Tuning the density of CdCu2SnS4 (I-42m) by varying the biaxial strain in the (001) plane

To find the biaxial strain in the (001) plane at which CdCu2SnS4 (I-42m) has a density of 4.589 g/cm³ (within 0.006 g/cm³), I ran SevenNet-l3i5 calculations in SevenNet. We can run the calculations at -2.4, -1.2, 0, +1.2 and +2.4 % and at no other setting.

At 0 %, the first calculation gives 4.637 g/cm³. So far the value is too high. The next setting follows from the fact that stretching a crystal usually lowers its density, which points to +1.2 %. Its result is 4.605 g/cm³. The last step helped but did not go far enough. At +2.4 %, further in the same direction, the result is 4.575 g/cm³. Settings +1.2 % and +2.4 % are neighbours, and their results enclose 4.589 g/cm³. Neither is close enough. The nearest result is 4.575 g/cm³, from +2.4 %. Drawing a straight line between the two, the target would be reached near +1.8 %.